Target: a work function of 3.958 eV (within 0.060 eV) among 10 films that contain nitrogen. Candidates are calculated one at a time with PBE using GPAW 26.7.0.

Earlier calculations give the mean nearest-neighbour distance of each candidate, listed below.

```
candidate	crystal structure	film	mean nearest-neighbour distance (Å)
InAlN2(10-10)	R-3m	3.6 Å	1.876
Zr2CN(11-20)	R-3m	8.2 Å	2.214
TaFeN2(11-20)	P-6m2	8.8 Å	1.992
NbN(11-20)	WC type	5.9 Å	2.115
HfTi4N5(001)	Immm	22.9 Å	2.102
TaVN(100)	P4/nmm	7.7 Å	2.069
TaNbN(100)	P4/nmm	7.9 Å	2.131
TiN(001)	rock salt	19.1 Å	2.089
ScBN2(001)	C2/m	9.9 Å	1.657
B2SbN(110)	–	8 Å, N at the surface	1.732
```

Within films that contain nitrogen, earlier data link a larger mean nearest-neighbour distance with a smaller work function in most cases. This guides the choice, and the rule is not applied beyond films that contain nitrogen.

The first candidate is HfTi4N5(001), with a work function of 3.019 eV. This is too low, so a crystal with a smaller mean nearest-neighbour distance is next: InAlN2(10-10), with 1.876 Å. It gives 4.404 eV. Linear estimate: a mean nearest-neighbour distance of about 1.949 Å. The nearest remaining candidate, TaFeN2(11-20) (1.992 Å), gives 3.991 eV. With this result the crystal meets the target of 3.958 eV, after three runs in all.